**Picking out one of the crystals of space group P6_3/mcm by its formation energy**

We have 8 crystals of space group P6_3/mcm and want one whose formation energy is -0.1282 eV/atom, plus or minus 0.0100 eV/atom. One candidate at a time, we calculate it with PBE in CP2K.

So before starting, here is the volume per atom of each candidate, as found in earlier calculations.

```
candidate  volume per atom (Å³)
Nb5C6                     12.13
Zr3W2Si3                  17.14
Nb5P6                     17.12
Hf3W2Si3                  16.66
Ti3V2Ge3                  15.29
Rb2CO3                    18.30
Nb3W2Si3                  15.66
Ti3W2Si3                  15.26
```

So for crystals of space group P6_3/mcm, the earlier results suggest a rule: when the volume per atom is larger, the formation energy is mostly lower. We use that to pick candidates.

1. So we try Nb5P6 first, and the formation energy is -0.7175 eV/atom.
2. Too low. We go to a smaller volume per atom and take Ti3W2Si3, whose volume per atom is 15.26 Å³. That gives -0.5766 eV/atom.
3. The result is below the target, so we pick a crystal with a smaller volume per atom, namely Nb5C6 at 12.13 Å³, and get -0.1260 eV/atom.

Since the result is within the tolerance of the target value, this is the crystal we wanted.